At which biaxial strain in the (100) plane does Ta5WN3 (Cm) attain a density of 16.713 g/cm³, within 0.030 g/cm³? PET-OMAD-S calculations in UPET address this. Within this study, simulations are restricted to -3, -2, -1 and 0 %.

Initially, at −2 %, the value is 16.523 g/cm³. Physical reasoning sets the next step: stretching a crystal usually lowers its density. As the value is too low, the search continues at −3 % and obtains 16.713 g/cm³. The result agrees with the target of 16.713 g/cm³ within the tolerance, and the search is complete.